For AlIn2B5N8 (P3m1), we look for the biaxial strain in the (0001) plane at which the volume per atom equals 8.490 Å³ within a tolerance of 0.020 Å³. The answer is found by running MACE-MPA-0 calculations in MACE 0.3.16 at several settings. Runs can be carried out at -2, -1, 0, +1 and +2 % and at no other settings.

Starting at -1 %, the value obtained is 8.548 Å³.
The result up to here was too high. Given that stretching a crystal usually gives it more volume, the appropriate next setting was -2 %, and it gave 8.484 Å³.
That result lies close enough to the target of 8.490 Å³, and no further runs were needed.